# Dependence of the lattice parameter a of Al3Ga5As8 (Cm) on the pressure

This section determines the pressure that brings the lattice parameter a of Al3Ga5As8 (Cm) to 26.5217 Å, to within 0.0400 Å, using GFN1-xTB as implemented in tblite. Calculations are available only at the settings 0, 2, 4 and 8 GPa.

Starting at 0 GPa, the calculation produces 27.3762 Å. It is established that pressure usually shortens the lattice parameters. Since the value so far is too high, the search moved to 4 GPa, where the calculation gave 26.8867 Å. A linear estimate from the last two results places the target near 7.0 GPa. The closest setting that can be used is 8 GPa, and it yields 26.5242 Å. The result falls within the tolerance, which ends the search after three runs.